At which strain along [100] under uniaxial stress does ZrTa2C3 (I4/mmm) reach a density of 11.554 g/cm³, within 0.009 g/cm³? I worked this out with SevenNet-0 calculations in SevenNet. Only -2.4, -1.2, 0, +1.2 and +2.4 % are available as settings for these runs.

Starting at -1.2 %, the calculation gave 11.502 g/cm³. With the current value too low, and given that stretching a crystal usually lowers its density, the sensible next step was -2.4 %. It produced 11.550 g/cm³. With that, the target of 11.554 g/cm³ is met within the tolerance, and the search is done.